**Tuning the strain along [0001] under uniaxial stress to reach a chosen density for HfN (NiAs type)**

We wanted to find the strain along [0001] under uniaxial stress at which the density of HfN (NiAs type) came to 13.79 g/cm³, within 0.02 g/cm³, and answered this with PBE calculations in VASP 6.6.1. The available settings were -1.2, 0, +1.2 and +2.4 %, and no calculations were made between or beyond them.

The first run, at 0 %, gave 13.68 g/cm³.

The result so far was too low. Since stretching a crystal usually lowers its density, the next run used −1.2 %, which gave 13.79 g/cm³. The result was close enough to 13.79 g/cm³, within the tolerance, and the search stopped here.